We look for the crystal among 12 films with (001) faces whose net spin moment per atom is 0.829 μB, within 0.060 μB, and calculate the net spin moment per atom of one candidate at a time with revPBE in SIESTA. The crystal structures rest on a relaxation with PBE, carried out before the present calculations. For each candidate, earlier calculations already provide the density of states near the Fermi level. The following table summarises these values.

```
candidate,crystal structure,film,DOS within 0.2 eV of the Fermi level (states/eV per atom)
TaVWSi6(001),–,"13 Å, V at the surface",0.554
Mn3FeB4(001),–,"8 Å, Fe at the surface",0.620
Mn2AlSb(001),P2_1,14.8 Å,0.650
Co(001),fcc,8.8 Å,1.175
Mn3CrB4(001),–,"8 Å, Cr at the surface",0.667
HfCo2Ni2As2(001),–,"8 Å, Co at the surface",1.050
Fe4Ni(001),I4/mmm,14.2 Å,0.964
MnB(001),–,"8 Å, Mn at the surface",0.676
TiVSi4(001),P2/c,6.1 Å,0.613
Mn3CoB4(001),–,"8 Å, Co at the surface",0.608
HfFe2Ni2As2(001),–,"8 Å, Fe at the surface",0.940
VO2(001),C2/m,18.5 Å,0.421
```

The search draws on a trend among films with (001) faces: in earlier results, those with a higher density of states near the Fermi level mostly show a larger net spin moment per atom.

First in line is TiVSi4(001), with a calculated net spin moment per atom of 0.152 μB.

Since the value is too low, the search moves to HfFe2Ni2As2(001), whose density of states near the Fermi level is higher at 0.940 states/eV per atom. Its result is 0.823 μB.

This matches the target of 0.829 μB, and the search stops after two runs.